The elastic constant C11 of crystals that contain niobium: selection of a crystal with the wanted value

Which of 12 crystals that contain niobium has an elastic constant C11 of 457.71 GPa, within 20.00 GPa? Candidates are calculated one after another with MACE-MPA-0 in MACE.

The volume per atom of each candidate is known from earlier calculations and is listed below.

```
candidate    structure  volume per atom (Å³)
Nb5CN4           P-6m2                  11.1
TiNbO4            R-3m                  10.2
Sr2NbPbO6       P4/mmm                  15.4
NbCu         CsCl type                  15.2
NbCo         CsCl type                  14.6
ZrTaNbRu3         P4mm                  16.7
NbSe         NiAs type                  17.6
Ti3Nb2N5          R-3m                  10.1
ZrTi3NbN5         I4mm                  10.5
Ta4NbMoC2N4       P3m1                  10.9
NbAlFe2        Heusler                  13.0
Ti2TaNbCo8         R3m                  12.6
```

In choosing among the candidates, use is made of the observation that, for crystals that contain niobium, a larger volume per atom mostly goes with a lower elastic constant C11. An elastic constant C11 of 316.51 GPa is obtained for TiNbO4, the first candidate. Too low. A smaller volume per atom is chosen next, that of Ti3Nb2N5 (10.1 Å³), which yields 466.65 GPa. The search among the crystals ends here, since this one fulfils the condition.